The aim of this series of runs is to find the pressure at which the lattice parameter c of TiPt3Si4 (Pm) reaches 6.1646 Å, within 0.0030 Å. Each run is a PBE calculation in VASP 6.6.1. Runs can be carried out at 0, 1.5, 3, 4.5 and 6 GPa and at no other settings.

Starting at 6 GPa, the value obtained is 6.1504 Å. The value so far was too low, and since pressure usually shortens the lattice parameters, the search moved to 4.5 GPa, which gave 6.1657 Å. The result falls within the tolerance around the target 6.1646 Å, which ended the search after two runs. Between the runs, exactly 6.1646 Å would correspond to about 4.61 GPa, as estimated by interpolation.